A search among crystals that contain tantalum for a chosen formation energy

Which of 12 crystals that contain tantalum has a formation energy of -0.85 eV/atom, within 0.02 eV/atom? To find out, the formation energy is calculated with PBE+D3(BJ) in the unnamed plane-wave code for one candidate at a time.

Earlier calculations provide the mean nearest-neighbour distance of every candidate. These values are collected in the following table.

| candidate | mean nearest-neighbour distance (Å) |
|---|---|
| Ta2W3Se5S5 (Cm) | 2.463 |
| Ta2PtP3F3 (Cm) | 2.195 |
| TaW3Se4S4 (P3m1) | 2.475 |
| TaAsBr (R3m) | 2.601 |
| Ta2PdP3F3 (Cm) | 2.210 |
| TaAsBr8 (P2/m) | 2.518 |
| Ta3VSeS7 (P3m1) | 2.449 |
| TaW2SnSe3S5 (P3m1) | 2.505 |
| TaS2 (CdI2 type) | 2.466 |
| TaPBr8 (P2/m) | 2.489 |
| TaSnSeS3 (P3m1) | 2.560 |
| Ta2NiP3F3 (Cm) | 2.152 |

Earlier results for crystals that contain tantalum show that those with a larger mean nearest-neighbour distance mostly have a higher formation energy. We use this to guide the choice among the candidates. The search opens with Ta2PtP3F3, which gives -1.17 eV/atom. The result lies below the target, and we therefore turn to a crystal with a larger mean nearest-neighbour distance: Ta3VSeS7, whose mean nearest-neighbour distance is 2.449 Å. It gives -1.08 eV/atom. Since the value is too low, we choose TaAsBr, which has a larger mean nearest-neighbour distance of 2.601 Å. The calculation yields -0.40 eV/atom. A linear estimate based on the last two points places the target at a mean nearest-neighbour distance of roughly 2.500 Å. We therefore calculate TaW2SnSe3S5, whose mean nearest-neighbour distance of 2.505 Å is closest, and obtain -0.63 eV/atom. Drawing a straight line through the last two results, we expect the target near a mean nearest-neighbour distance of 2.413 Å. The closest remaining candidate is Ta2W3Se5S5 (2.463 Å), which yields -0.86 eV/atom. Since the result falls within the tolerance, the search ends with this crystal.